This section determines the biaxial strain in the (0001) plane required for GaAlN2 (P3m1) to reach a density of 4.55 g/cm³ within 0.02 g/cm³. All runs were performed in UPET 0.3.1 at the PET-OMat-S level. Runs can be carried out at -2.4, -1.2, 0, +1.2 and +2.4 % and at no other settings.

The search was started at 0 %, where a value of 4.63 g/cm³ was obtained.
It is known that stretching a crystal usually lowers its density. Because the current value is too high, +1.2 % was chosen next, and it yielded 4.54 g/cm³.
This lies within the tolerance, and the search was completed.
Interpolation between the runs indicates that exactly 4.55 g/cm³ would be reached at about +1.07 %.